Screening crystals that contain palladium by elastic constant C11

The question is which of 9 crystals that contain palladium has an elastic constant C11 of 140 GPa, within 8 GPa. The elastic constant C11 is calculated with MACE-MPA-0 in MACE, one candidate at a time.

For each candidate the volume per atom is already known from earlier calculations, and these values are collected in the following table.

| candidate | volume per atom (Å³) |
|---|---|
| Co3Pd2 (R-3m) | 13.0 |
| FePd2Pt (Heusler) | 15.2 |
| BaCoPdAs2 (I-4m2) | 21.8 |
| Ni3PdSi4 (R3) | 11.9 |
| Ni4Pd (R-3m) | 12.0 |
| Fe6CoPd5 (P4/mmm) | 13.6 |
| CuPdSn (I4/mmm) | 17.2 |
| Ni5Pd3 (I4/mmm) | 12.7 |
| LiMgPdSn (F-43m) | 17.2 |

Earlier results for crystals that contain palladium show that those with a larger volume per atom mostly have a lower elastic constant C11, and this guides the choice of candidates. The crystal Ni5Pd3 comes first, and its elastic constant C11 turns out to be 305 GPa. To bring the result down, a crystal with a larger volume per atom is needed, and CuPdSn, with a volume per atom of 17.2 Å³, gives 128 GPa. The value is too low, which points to a smaller volume per atom. The next choice, FePd2Pt at 15.2 Å³, yields 143 GPa. The answer is therefore FePd2Pt, with 143 GPa, found in three runs.